We look for the biaxial strain in the (001) plane that brings the mean nearest-neighbour distance of InP (zinc blende) to 2.5777 Å, within 0.0020 Å, calculating each setting with GFN1-xTB in tblite 0.8.0. Only the settings -3, -1.5, 0, +1.5 and +3 % are available, so the search is limited to these values.

At 0 %, the first result is 2.5872 Å.

So far the result is too high. We know that stretching a crystal usually moves its atoms apart, so the next run uses −1.5 %. It gives 2.5776 Å.

The result matches the target within the tolerance, so we stop here.

The runs, interpolated, would give exactly 2.5777 Å at about −1.48 %.